This search asks which of 13 crystals of space group P4mm has a maximum atomic spin moment of 3.79 μB to within 0.04 μB. Candidates are calculated one by one with PBEsol, using SIESTA 5.4.2. The volume per atom of each candidate is known from previous calculations and is given in the table.

| candidate | volume per atom (Å³) |
|---|---|
| MnFeNiPt | 12.59 |
| MnAlCdCu | 14.29 |
| CaMn2AlBi4 | 24.94 |
| Fe2Co3Pd3 | 12.33 |
| Na2Mn2AsP | 18.32 |
| Co3Cu3Pt2 | 12.07 |
| Fe2Co3Ni3 | 10.61 |
| Mn2AlInCd2Cu2 | 15.35 |
| SrCaMn2Bi4 | 27.29 |
| Fe2Co3Pt3 | 12.55 |
| MnCoPtRu | 12.84 |
| Li2Mn2AsP | 14.96 |
| Mn2Pb2AsP | 20.15 |

In earlier results for crystals of space group P4mm, a larger volume per atom usually came with a larger maximum atomic spin moment. The search makes use of this.

We start with Co3Cu3Pt2, which gives 1.73 μB.

Too low, so we pick a larger volume per atom. For CaMn2AlBi4, with 24.94 Å³, we get 3.65 μB.

From the last two results, a linear estimate suggests a volume per atom of about 25.88 Å³. We take SrCaMn2Bi4, the nearest remaining crystal at 27.29 Å³, and get 3.78 μB.

So this is the crystal that matches the target of 3.79 μB, and the search ends.